A search among crystals that contain antimony for a prescribed Debye temperature

Which of 11 crystals that contain antimony has a Debye temperature of 380.67 K, within 10.00 K? The candidates are calculated one by one with PBE in the unnamed plane-wave code.

The table below lists the candidates together with their mean atomic masses, which are already known.

| candidate | mean atomic mass (u) |
|---|---|
| Ba2LaSbO6 (C2/m) | 63.1 |
| Sb2Te2Se (P2_1/m) | 115.5 |
| Al4SbAs2P (Amm2) | 51.3 |
| Al4SbAsP2 (R3m) | 45.8 |
| GaInSb2 (R3m) | 107.0 |
| GaPb2SbO6 (P4/mmm) | 70.2 |
| Nb3Sb (Pm-3n) | 100.1 |
| Y4BiSb3 (Pm-3m) | 116.2 |
| GaAlSb2 (P-4m2) | 85.1 |
| GaAlSb2 (R3m) | 85.1 |
| InAuSb2 (R3m) | 138.8 |

For crystals that contain antimony, earlier results indicate that the Debye temperature is mostly lower where the mean atomic mass is higher. The choice of the next candidate follows this.

1. The first crystal calculated is Ba2LaSbO6, with the result 316.87 K.
2. This is too low, so a crystal with a lower mean atomic mass is taken next: Al4SbAsP2, whose mean atomic mass is 45.8 u. It gives 402.30 K.
3. A straight line through the last two results puts the target at a mean atomic mass of about 50.2 u. Of those left, Al4SbAs2P comes nearest (51.3 u), and it gives 374.27 K.

This identifies the crystal sought, after three runs.